Goal: find the biaxial strain in the (001) plane at which the mean nearest-neighbour distance of HfTi3Si4 (Pm) reaches 2.5104 Å, within 0.0020 Å. We run PET-OMAD-S calculations in UPET 0.3.1. The setup allows runs at -0.75, 0, +0.75 and +1.5 % and at no other settings.

We start at 0 % and get 2.4914 Å. We know that stretching a crystal usually moves its atoms apart. With the value too low, the next setting is +1.5 %, and it returns 2.5113 Å. The value is close enough to 2.5104 Å, so the search closes after two runs.